The task is to find the biaxial strain in the (001) plane at which Nb2WMo (Pmm2) has a density of 11.523 g/cm³, to within 0.010 g/cm³. Each run uses MACE-MPA-0 in MACE. Runs can only be done at -1, 0, +1 and +2 %. Nothing in between is available.

The search begins at +2 %, with a result of 11.236 g/cm³.

So far the result is too low. It is known that stretching a crystal usually lowers its density. This points to 0 % as the next setting, and it gives 11.429 g/cm³.

A straight line through the two latest runs crosses the target at about -1.0 %. The run at -1 %, nearest to this, gives 11.528 g/cm³.

This meets the tolerance, which ends the search after three runs.